We look for the strain along [010] under uniaxial stress that brings the volume per atom of CsGaSe3 (P2_1/c) to 31.22 Å³, to within 0.01 Å³, with PBEsol calculations run in GPAW. The available settings are -2.4, -1.6, -0.8 and 0 %, and no others.

The run at 0 % comes first and returns 31.48 Å³.

So far the result is too high, and stretching a crystal usually gives it more volume. The search therefore moves to -0.8 % and obtains 31.37 Å³.

From a straight line through the last two points, the target lies at about -1.89 %. At -1.6 %, the nearest available setting, the run gives 31.30 Å³.

A linear estimate based on the last two runs gives about -2.51 %. The closest setting available is -2.4 %, with 31.22 Å³.

The result is close enough to 31.22 Å³, and the search ends here.